Finding the share of Ti replaced by V that gives TiSi2 (Fddd) a set lattice parameter c

Using r2SCAN in VASP 6.6.1, we searched for the share of Ti replaced by V giving a lattice parameter c of 8.500 Å for TiSi2 (Fddd), to within 0.002 Å. The available runs covered 0, 8.33, 12.5 and 25 % and no other settings.

Starting at 25 %, we obtained 8.463 Å. Because the first run, at an extreme setting, already gave a value that was too low, the search could only move in one direction. 12.5 % came next and gave 8.495 Å.

The previous step fell short, so 8.33 %, further along, came next. It gave 8.500 Å. It was within the tolerance, so the search stopped there.